We look for the biaxial strain in its plane that gives PtSeS (single layer) an electron affinity of 4.47 eV, to within 0.01 eV. Each run is a PBE calculation in Quantum ESPRESSO 7.5. We may pick from 0, +1, +2 and +3 %. No other setting can be run.

First try: +1 %. This gives 4.50 eV. Above target. To learn which way to move, a second run is made at +3 %. It gives 4.60 eV. Draw a straight line through the last two results. It hits the target at about +0.4 %. We run the nearest setting, 0 %, and get 4.45 eV. The search ends without a match. Settings 0 % and +1 % are neighbours, and 4.47 eV falls between their results. Both miss the tolerance. Of the two, 0 % comes closest at 4.45 eV. Linear interpolation puts the target near +0.4 %.